Screening crystals that contain aluminium by band gap

Which of 12 crystals that contain aluminium has a band gap of 2.170 eV, to within 0.200 eV? The band gap is calculated for one candidate at a time, with HSE06 in VASP 6.6.1. The crystal structures had been relaxed with PBEsol before these calculations were carried out.

Each candidate is listed below together with its mean atomic mass, which is known in advance.

| candidate | mean atomic mass (u) |
|---|---|
| AlGa2In2P5 (Imm2) | 55 |
| AlCuO2 (Pna2_1) | 31 |
| YAl2GaN4 (P-42m) | 34 |
| Na2AlH4ClO4 (P4/nmm) | 15 |
| Al2InAsP2 (P3m1) | 51 |
| Al3Ga5Sb6As2 (Pm) | 82 |
| NaAlO2 (R-3m) | 20 |
| CsAlSiO4 (C2) | 36 |
| AlFe3O6 (R3) | 29 |
| TaAlO4 (Cmmm) | 45 |
| AlIn3SbP3 (Cm) | 73 |
| Y2Al3Ga3N8 (Pm) | 36 |

In earlier results for crystals that contain aluminium, crystals with a higher mean atomic mass have usually had a smaller band gap. The search makes use of this trend.

We start with Na2AlH4ClO4. Its band gap is calculated to be 6.443 eV.

The result is above the target, so we move to a crystal with a higher mean atomic mass. We choose AlGa2In2P5 (55 u), which gives 2.171 eV.

The target of 2.170 eV is met within the tolerance, so this is the crystal we wanted.